I tried to identify which of 10 films that contain tungsten has a surface energy matching 2.264 J/m² within 0.040 J/m². For this I ran MACE-MPA-0 calculations in MACE, one candidate at a time.

Earlier calculations give the mean nearest-neighbour distance for every candidate. I list them below.

```json
[
  {"candidate": "TiW2(11-20)", "crystal structure": "CdI2 type", "film": "4.4 Å", "mean nearest-neighbour distance (Å)": 2.6286},
  {"candidate": "ReW3(010)", "crystal structure": "Immm", "film": "8.9 Å", "mean nearest-neighbour distance (Å)": 2.6753},
  {"candidate": "Nb3W2Mo(11-20)", "crystal structure": "P3m1", "film": "9.1 Å", "mean nearest-neighbour distance (Å)": 2.7160},
  {"candidate": "WMoN(110)", "crystal structure": "I4_1md", "film": "4.5 Å", "mean nearest-neighbour distance (Å)": 2.0107},
  {"candidate": "NbCr2WN2(100)", "crystal structure": "P4/nmm", "film": "9.0 Å", "mean nearest-neighbour distance (Å)": 2.0367},
  {"candidate": "WN(10-10)", "crystal structure": "wurtzite", "film": "9.9 Å", "mean nearest-neighbour distance (Å)": 2.0063},
  {"candidate": "NbW2Mo2(010)", "crystal structure": "Fmmm", "film": "6.7 Å", "mean nearest-neighbour distance (Å)": 2.7216},
  {"candidate": "NiWO4(010)", "crystal structure": "P2/c", "film": "5.6 Å", "mean nearest-neighbour distance (Å)": 1.8411},
  {"candidate": "Nb3WSi8(010)", "crystal structure": "Immm", "film": "8.1 Å", "mean nearest-neighbour distance (Å)": 2.5758},
  {"candidate": "TaWSi4(010)", "crystal structure": "Cmmm", "film": "11.9 Å", "mean nearest-neighbour distance (Å)": 2.5937}
]
```

I chose the next candidate based on earlier results for films that contain tungsten, where a larger mean nearest-neighbour distance usually comes with a higher surface energy. I started with WN(10-10), which gave 1.817 J/m². Since the result was below the target, I moved to a larger mean nearest-neighbour distance and tried WMoN(110) (2.0107 Å), which gave 2.274 J/m². This crystal matches the target of 2.264 J/m² within the tolerance, which ended my search.